The aim is to locate the biaxial strain in the (0001) plane for which MgBr2 (CdI2 type) has a mean nearest-neighbour distance of 2.6578 Å, accurate to 0.0010 Å, and UPET calculations at the PET-MAD-S 1.6+D3(BJ) level serve this purpose. It should be kept in mind that the available settings are limited to -1, -0.5, 0, +0.5 and +1 %.

At +1 %, the initial calculation yields 2.6789 Å.

The result so far was too high, and since stretching a crystal usually moves its atoms apart, the next run used 0 %, which gave 2.6678 Å.

Linear estimation from the two most recent results places the target near −0.90 %. The closest setting on offer is −1 %, where the result is 2.6582 Å.

As this result falls within the tolerance around the target of 2.6578 Å, the search stopped at this point.